Here are 15 films that contain tin. We want one whose ionisation energy comes to 6.0 eV, within 0.1 eV. Candidates are calculated one after another with PBEsol in VASP 6.6.1. Each candidate's mean nearest-neighbour distance is already known from past calculations. The table gathers them in one place.

| candidate | crystal structure | film | mean nearest-neighbour distance (Å) |
|---|---|---|---|
| GeSnO4(100) | Cmmm | 12.9 Å | 1.91 |
| ZnSn2O5(001) | Cmcm | 10.3 Å | 1.99 |
| SnSiO4(010) | Pc | 10.7 Å | 1.69 |
| CdSnP2(110) | I-42d | 6.3 Å | 2.49 |
| VSnO4(100) | Cmmm | 13.0 Å | 1.90 |
| GeSnSb2Te5(010) | Cm | 6.1 Å | 2.78 |
| SnO2(100) | Pbcn | 4.7 Å | 1.98 |
| BaSrTiSnO6(100) | I-4 | 8.5 Å | 2.05 |
| Sn2PbO3(010) | P2_1/m | 7.9 Å | 2.16 |
| CdSnSb2(11-20) | P3m1 | 9.2 Å | 2.77 |
| MgSnO2(010) | P2_1/m | 5.3 Å | 2.01 |
| Cs2SnCl6(110) | Fm-3m | 14.6 Å | 2.70 |
| SnPbTeS(11-20) | R3m | 8.6 Å | 2.75 |
| TiSnS4(110) | Imma | 12.5 Å | 2.39 |
| ZnSnO3(001) | C2/m | 15.1 Å | 1.97 |

Past calculations on films that contain tin point to a trend. A larger mean nearest-neighbour distance mostly comes with a lower ionisation energy. This guides the choice of candidates.

First up is SnSiO4(010), with a result of 8.0 eV. That is too high, so the next candidate should have a larger mean nearest-neighbour distance. The choice is Sn2PbO3(010), whose mean nearest-neighbour distance is 2.16 Å. It gives 4.5 eV. A linear estimate from the last two results points to a mean nearest-neighbour distance near 1.96 Å. The closest remaining candidate is ZnSnO3(001), with 1.97 Å. Its result is 7.7 eV. Following a straight line through the last two points leads to a mean nearest-neighbour distance of about 2.07 Å. Among the remaining crystals, BaSrTiSnO6(100) is closest, at 2.05 Å. It yields 6.1 eV. The result falls within the tolerance. This is the crystal the search set out to find.